Using Quantum ESPRESSO with PBEsol, we search for the biaxial strain in the (110) plane that brings the minimum direct gap of HfPtGe (half-Heusler) to 0.87 eV within 0.02 eV. Calculations are available only at -1, 0, +1 and +2 %.

The run at 0 % returns 1.28 eV. Since the result is too high and a single run fixes no direction, +1 % is tried next and gives 1.06 eV.

From a straight line through the last two points, the target lies near +1.9 %. The run at +2 %, closest to it, yields 0.86 eV. This satisfies the tolerance, and the search is complete after three runs.